We looked for the biaxial strain in the (001) plane that brings the volume per atom of Co2Ni3Si10 (I4/mmm) to 12.47 Å³, with a tolerance of 0.03 Å³, using r2SCAN in the unnamed plane-wave code. The calculations could be done at -4.5, -3, -1.5 and 0 % only.

We started at −1.5 % and got 12.54 Å³.

Since stretching a crystal usually gives it more volume and our value was too high, it made sense to try −3 % next. That run gave 12.38 Å³.

In the end no setting worked. The settings −3 % and −1.5 % are neighbours, and 12.47 Å³ falls between their results, yet both miss the tolerance. The nearest is −1.5 %, giving 12.54 Å³, and a linear interpolation puts the target at roughly −2.2 %.